At which pressure does the band gap of HC4NCl (P-1) reach 1.30 eV, within 0.02 eV? This is answered with SG4 calculations in VASP. Structures: relaxed with HSE06+D3 prior to these calculations. The available settings are limited to 0, 2, 4 and 6 GPa.

Starting at 0 GPa, the calculation gives 1.66 eV.

Run one sat at the edge of the available settings and came out too high. With one side left to search, 2 GPa is next. Result: 1.50 eV.

By a linear estimate the target lies at about 4.5 GPa. The next run is at the nearest available setting, 4 GPa: 1.39 eV.

From a straight line through the two latest results, the target is expected near 5.6 GPa. At 6 GPa, the nearest setting available, the result is 1.30 eV.

This is within tolerance. The search ends.